The question addressed here is which biaxial strain in the (001) plane brings the density of ZnBeTeS (Cm) to 4.57 g/cm³, to within 0.01 g/cm³, and it is answered by a series of r2SCAN calculations with VASP. Runs are available at -1.6, -0.8, 0, +0.8 and +1.6 % and at no other setting.

A first calculation at 0 % gives a value of 4.67 g/cm³. As the current result is too high and stretching a crystal usually lowers its density, the search continues on the side this indicates, with +0.8 %. That run gives 4.62 g/cm³. The linear estimate from the last two runs places the target at roughly +1.60 %, so the next run is made at +1.6 %, the nearest setting available. It gives 4.58 g/cm³. The target of 4.57 g/cm³ is thus met within the tolerance, which concludes the search.